**Selecting among bromine-doped crystals that contain selenium by their substitution energies**

I ask which of 11 bromine-doped crystals that contain selenium has a substitution energy of 1.27 eV, within 0.08 eV, and calculate the substitution energy one candidate at a time with PBE+D3(BJ) in VASP 6.6.1.

From earlier calculations, I have the following values of distance to the site's neighbours for the candidates.

```
candidate   crystal structure                      defect  mean distance to neighbours (Å)
TiMoSe2S2               P-6m2  Br-doped, cell of 24 atoms                           2.6434
NbSn3Se2S6              P-3m1  Br-doped, cell of 36 atoms                           2.8677
Ga4TeSe3                 P3m1  Br-doped, cell of 32 atoms                           2.6660
MoTeSe                  P-6m2  Br-doped, cell of 24 atoms                           2.6421
WSe2                 P6_3/mmc  Br-doped, cell of 24 atoms                           2.6250
PtTeSe                   P3m1  Br-doped, cell of 27 atoms                           2.7237
HfTeSe                   P3m1  Br-doped, cell of 27 atoms                           2.7965
W4Se5S3                  P3m1  Br-doped, cell of 36 atoms                           2.6336
Mo4TeSeS6                  Pm  Br-doped, cell of 24 atoms                           2.6438
WSeS                   P6_3mc  Br-doped, cell of 24 atoms                           2.6338
Hf3Te2Se4               P-3m1  Br-doped, cell of 36 atoms                           2.7528
```

I guide the selection by a trend seen in earlier results for bromine-doped crystals that contain selenium: a larger distance to the site's neighbours mostly comes with a lower substitution energy.

A first calculation for Br-doped Hf3Te2Se4 yields -0.87 eV. Too low. A crystal with a smaller distance to the site's neighbours comes next, namely Br-doped WSe2 at 2.6250 Å, which gives 1.32 eV. This crystal is the one sought, as its value is close enough to 1.27 eV to meet the tolerance.